At which pressure does the volume per atom of SnSb (P6/mmm) equal 27.43 Å³, within 0.10 Å³? Calculations with PBEsol in VASP settle it. Settings are fixed in advance. They are 0, 1.5, 3 and 6 GPa, and runs are possible at these only.

A first calculation at 3 GPa gives 26.13 Å³. So far the result is too low. Since pressure lowers the volume per atom, the search moves to 1.5 GPa. That run gives 26.72 Å³. The last two runs suggest, on a straight line, a setting of about −0.3 GPa. The nearest available one is 0 GPa. At 0 GPa, the value is 27.39 Å³. That is close enough to 27.43 Å³. No further runs are needed.

The following table gathers every run from the text. Each appears in the order it was made.

| pressure (GPa) | volume per atom (Å³) |
|---|---|
| 3 | 26.13 |
| 1.5 | 26.72 |
| 0 | 27.39 |